The following runs, performed with PBE+D3(BJ) in VASP 6.6.1, seek the pressure that brings the lattice parameter c of Ca3TaBiO7 (I4mm) to 25.712 Å, with a tolerance of 0.050 Å. Calculations are available only at the following settings: 0, 0.5, 1 and 2 GPa.

Starting at 0 GPa, the value obtained is 26.015 Å.

So far the result is too high. It is known that pressure usually shortens the lattice parameters. The search therefore moves to 0.5 GPa, which yields 25.743 Å.

The deviation from the target is within the tolerance, and the search stops here.